This entry determines the biaxial strain in the (0001) plane at which the mean nearest-neighbour distance of Hf3TiC3N (R3m) reaches 2.2518 Å, within 0.0008 Å, using MACE-MPA-0 calculations in MACE 0.3.16. Calculations are available only at the following settings: -0.5, 0, +0.5 and +1 %.

The first run, at +0.5 %, gives 2.2570 Å.

The value so far is too high. Since stretching a crystal usually moves its atoms apart, the next setting is -0.5 %, on the side this points to. It gives 2.2461 Å.

A straight line through the last two runs reaches the target at about +0.02 %. The nearest available setting is 0 %, which gives 2.2515 Å.

That result meets the target of 2.2518 Å within the tolerance, so no further runs are needed.